Tuning the volume per atom of Pt2Ge (P6_3/mmc) through the pressure

The aim of this part of the work was to locate the pressure for which the volume per atom of Pt2Ge (P6_3/mmc) equals 14.75 Å³ within a tolerance of 0.05 Å³. The calculations were carried out with PET-OMAD-S in UPET. Since runs are possible only at 0, 5, 10 and 15 GPa, the answer is restricted to these values.

The first calculation, at 0 GPa, gives 15.17 Å³. It is known that pressure lowers the volume per atom. As the current result was too high, this pointed to 5 GPa as the next setting, and the run there gave 14.76 Å³. This is close enough to the target of 14.75 Å³ to fall within the tolerance, which ended the search.